What share of Ni replaced by Co brings the lattice parameter a of Ni3AuSn4 (P2/m) to 5.2160 Å? We accept anything within 0.0050 Å and find it with PBEsol calculations in VASP. Keep in mind that runs are possible only at 0, 33.3, 66.7 and 100 %, and at no other setting.

A first run at 33.3 % gives 5.1488 Å. The value is below the target, and one point doesn't show us the direction. A second run at 100 % gives 5.2187 Å. This result is close enough to the target of 5.2160 Å, which ends the search.